### Tuning the density of Ta3NbCN3 (Cm) by pressure

For Ta3NbCN3 (Cm), we look for the pressure that gives a density of 11.403 g/cm³, accepting a deviation of 0.030 g/cm³. The runs are done with UPET 0.3.1 at the PET-OMAD-S level. The runs can only be carried out at the following settings: 0, 3, 6 and 12 GPa.

The starting point is 0 GPa, with a result of 10.899 g/cm³.
Known from physics: pressure raises the density. With the current value too low, the search moves to 6 GPa and obtains 11.164 g/cm³.
From a linear estimate through the two most recent runs, the target should lie at about 11.4 GPa. The next run is at 12 GPa, the nearest available setting, and gives 11.421 g/cm³.
With this, the target of 11.403 g/cm³ is met within the tolerance, and the search stops.